Finding the pressure that gives Co3Cu5 (P-6m2) a target maximum atomic spin moment

Using PBE in VASP, I searched for the pressure that gives Co3Cu5 (P-6m2) a maximum atomic spin moment of 1.56 μB, within 0.01 μB. My calculations cover 0, 4, 8 and 12 GPa and nothing else.

I start at 0 GPa, which gives 1.66 μB. At the extreme setting used first, the computed value is too high. The remaining settings lie on a single side, and 4 GPa is taken next. It gives 1.63 μB. A linear estimate gives about 13.3 GPa. The nearest setting to that is 12 GPa, where the result is 1.57 μB. This is within the tolerance, so I stopped after three runs.